## Selecting from crystals of space group Pm that contain sulfur by their Young's moduli

Which of 14 crystals of space group Pm that contain sulfur has a Young's modulus of 91.84 GPa, within 2.00 GPa? To find out, the Young's modulus is calculated with MACE-MPA-0+D3(BJ) in MACE for one candidate at a time. The table that follows lists the mean nearest-neighbour distance of each candidate, taken from earlier calculations.

<table>
<tr><th>candidate</th><th>mean nearest-neighbour distance (Å)</th></tr>
<tr><td>Bi2Sb6Te6Se5S</td><td>2.923</td></tr>
<tr><td>Bi2Sb6Te6SeS5</td><td>2.880</td></tr>
<tr><td>Ba2SeSO6</td><td>1.868</td></tr>
<tr><td>In4TeSe2S</td><td>2.640</td></tr>
<tr><td>ZnCd4HgS6</td><td>2.472</td></tr>
<tr><td>Sb8TeSe5S6</td><td>2.623</td></tr>
<tr><td>ZrPtSe2S2</td><td>2.484</td></tr>
<tr><td>Zn2CdHgSeS3</td><td>2.415</td></tr>
<tr><td>W2Mo2SeS7</td><td>2.412</td></tr>
<tr><td>Bi2TeSeS</td><td>2.888</td></tr>
<tr><td>GeSn3Se3S5</td><td>2.555</td></tr>
<tr><td>Zn2CdHgSe3S</td><td>2.471</td></tr>
<tr><td>W3MoTe3SeS4</td><td>2.497</td></tr>
<tr><td>ZrSnSe2S2</td><td>2.592</td></tr>
</table>

For crystals of space group Pm that contain sulfur, earlier results link a larger mean nearest-neighbour distance to a lower Young's modulus in most cases. The choice of the next candidate follows this rule. A first calculation, for Bi2Sb6Te6SeS5, yields a Young's modulus of 43.86 GPa. With the last value too low, W2Mo2SeS7 is taken next, as its mean nearest-neighbour distance (2.412 Å) is smaller. The calculation yields 104.03 GPa. Fitting a straight line to the last two results gives about 2.507 Å as the mean nearest-neighbour distance for the target. With 2.497 Å, W3MoTe3SeS4 is the nearest candidate left, and it comes out at 90.85 GPa. Here the target of 91.84 GPa is met, and the crystal in question has been found after three runs.